Let us find the biaxial strain in the (001) plane at which CoSi2 (fluorite) reaches a volume per atom of 12.930 Å³, to within 0.020 Å³. We try settings one at a time, calculating each with VASP at the PBE level. For this exercise, a calculation can be done at -1.2, 0, +1.2 and +2.4 %, but not in between or beyond these values.

We start at 0 %. The result is 12.819 Å³.
So far the result is too low. Here it helps that stretching a crystal usually gives it more volume. Following that, we move to +2.4 %, which gives 13.068 Å³.
A linear estimate from the last two runs puts the target at roughly +1.1 %. The nearest setting we can use is +1.2 %, which gives 12.934 Å³.
That is within the tolerance of the target, so no further runs are needed.

For reference, here are all the runs from this exercise, in the order they were carried out.

| strain (%) | volume per atom (Å³) |
|---|---|
| 0 | 12.819 |
| 2.4 | 13.068 |
| 1.2 | 12.934 |